### Finding the strain along [001] under uniaxial stress at which AlCuS2 (I-42d) has a desired volume per atom

To establish the strain along [001] under uniaxial stress at which the volume per atom of AlCuS2 (I-42d) equaled 18.083 Å³ to within 0.005 Å³, a series of PBEsol calculations was run in the unnamed code. Only the settings 0, +1, +2 and +3 % were available for the calculations.

We started at 0 % and obtained 18.049 Å³. It is known that stretching a crystal usually gives it more volume. As the current value was too low, +1 % was tried next and yielded 18.085 Å³. This value fell within the tolerance, so the search was concluded after two runs. Interpolating between the runs gave about +0.94 % as the setting for exactly 18.083 Å³.